Which biaxial strain in the (0001) plane gives WC (P6_3mc) a volume per atom of 12.584 Å³, within 0.020 Å³? Each run is an r2SCAN calculation in VASP. The available settings are -2, -1, 0, +1 and +2 %, and no runs can be made at other values.

Starting at 0 %, the result is 12.702 Å³.

The value so far is too high. Since stretching a crystal usually gives it more volume, the next setting is -1 %, which gives 12.589 Å³.

The search ends at -1 %. Value 12.589 Å³, target 12.584 Å³, two runs in total.